**Matching a required minimum direct gap within a set of crystals of space group R3**

I ask which of 11 crystals of space group R3 has a minimum direct gap of 1.256 eV, within 0.100 eV, and calculate the minimum direct gap one candidate at a time with optB86b-vdW in VASP 6.6.1. Before these calculations, I relaxed the crystal structures with a different method, PBE.

The mean atomic mass is already known for every candidate and is listed below.

\begin{tabular}{lr}
\hline
candidate & mean atomic mass (u) \\
\hline
Li2HfWO6 & 47.2 \\
Li2TaNbS6 & 48.0 \\
Li2HfWSe6 & 85.0 \\
HfZn2GeO6 & 47.8 \\
GaIn3O6 & 51.0 \\
AlIn3O6 & 46.7 \\
AlGa3O6 & 33.2 \\
Li2HfWS6 & 56.9 \\
AlBi3O6 & 75.0 \\
LaSc2GaO6 & 39.5 \\
Sc3AlO6 & 25.8 \\
\hline
\end{tabular}

For crystals of space group R3, earlier results indicate that the minimum direct gap is mostly smaller where the mean atomic mass is higher. This guides my choice.

The first candidate is AlIn3O6, for which I obtain 1.731 eV.

With the result above the target, I move to GaIn3O6, whose mean atomic mass of 51.0 u is higher. The calculation gives 1.302 eV.

The value agrees with 1.256 eV within the tolerance, so this crystal is the answer to the search.